### Searching crystals of three elements for a target minimum direct gap

The task is to find, among 13 crystals of three elements, one with a minimum direct gap of 2.116 eV (within 0.100 eV). Candidates are calculated one by one using mTASK in VASP 6.6.1. The structures come from an earlier relaxation with r2SCAN. For guidance, here is the known mean atomic mass of each candidate.

| candidate | structure | mean atomic mass (u) |
|---|---|---|
| Al3InP4 | Pmm2 | 40 |
| Zn3BeS4 | P-43m | 42 |
| Al2CO | I-42d | 20 |
| TeSeO4 | Ima2 | 45 |
| CdCN2 | R-3m | 38 |
| Pb5SeS4 | C2/m | 124 |
| Al3InAs4 | Pmm2 | 62 |
| Al3InN4 | Pmm2 | 31 |
| MgMoN2 | P6_3/mmc | 37 |
| TiSi3O8 | C2/m | 22 |
| Al3InAs4 | P-43m | 62 |
| GaIn3Sb4 | Pmm2 | 113 |
| Al3InSb4 | Pmm2 | 85 |

We can use a trend seen before in crystals of three elements: a higher mean atomic mass mostly comes with a smaller minimum direct gap. It points to the next candidate.

First up is TiSi3O8, with a minimum direct gap of 2.993 eV. That is too high, so next is a crystal with a higher mean atomic mass. This is TeSeO4, at 45 u, and it gives 4.255 eV. The result for TeSeO4 moved away from the target, against the rule of thumb. So the mean atomic mass is not all that counts. Since the result is too high, we turn to Al3InSb4, which has a higher mean atomic mass (85 u). It gives 2.142 eV. Found it after three runs. The search ends.